The aim is to identify the strain along [001] under uniaxial stress for which In8Te3SeS4 (Cmm2) exhibits a uniaxial stress of -0.57 GPa within 0.05 GPa. The calculations employ PBEsol as implemented in VASP 6.6.1. The set of settings at which runs were possible comprises -1.5, -0.75, +0.75 and +1.5 % and no others.

The first run, at +0.75 %, gives 0.24 GPa. The current value is too high. As more stretching needs more tensile stress, the appropriate next setting is -1.5 %, for which the calculation returned -0.55 GPa. This value lies within the tolerance, and the search therefore ends after two runs.